Searching over pressure for a target volume per atom in TiWGe (P-62m)

For TiWGe (P-62m) I wanted the pressure at which the volume per atom reaches 15.581 Å³, within 0.050 Å³. I searched for it with PBE calculations in VASP. Runs can be done at 0, 3, 6 and 12 GPa and at no other setting.

My first run was at 0 GPa. It gave 15.920 Å³. The value so far is too high. Since pressure lowers the volume per atom, I moved to 3 GPa, which gave 15.671 Å³. Since the last step helped but fell short, I moved on to 12 GPa, which gave 15.032 Å³. Since the target falls between the runs at 3 GPa and 12 GPa, I chose 6 GPa, between the two. It gave 15.442 Å³. No setting met the tolerance. The target of 15.581 Å³ lies between the results for 3 GPa and 6 GPa, which are neighbouring settings, but neither result is close enough. The closer of the two is 3 GPa, at 15.671 Å³. A straight line between the two results reaches the target at about 4.2 GPa.